The aim here is to find the biaxial strain in the (0001) plane that gives Al2GaInO6 (R3) a band gap of 2.627 eV within 0.020 eV. All calculations were done with PBE in the unnamed plane-wave code. Only 0, +1, +2 and +3 % can be used as settings.

At 0 %, the first calculation yields 2.908 eV. First run: an extreme setting, and the value is too high. There is nothing further out in that direction, so the search moves the other way. +1 % gives 2.781 eV.

A straight line through the last two runs reaches the target at about +2.2 %. The nearest available setting is +2 %, which gives 2.640 eV. The value is within the tolerance, so the search was complete after three runs.